**A search over biaxial strain in the (0001) plane for a chosen band gap of HfSeS (P3m1)**

The aim was to find the biaxial strain in the (0001) plane at which the band gap of HfSeS (P3m1) reached 0.42 eV, within 0.01 eV. This was done with LDA calculations in ABINIT 10.8.3. The crystal structures had been relaxed with PBE+D3(BJ) before these calculations were made. The calculations were restricted to the settings -1, -0.5, 0, +0.5 and +1 %, and no other values were accessible.

Starting at −1 %, the first result was 0.27 eV. Since the first run was at the limit of the range and gave too low a value, every remaining candidate lay on one side of it. The following run used 0 % and returned 0.42 eV. This met the target within the tolerance, which concluded the search.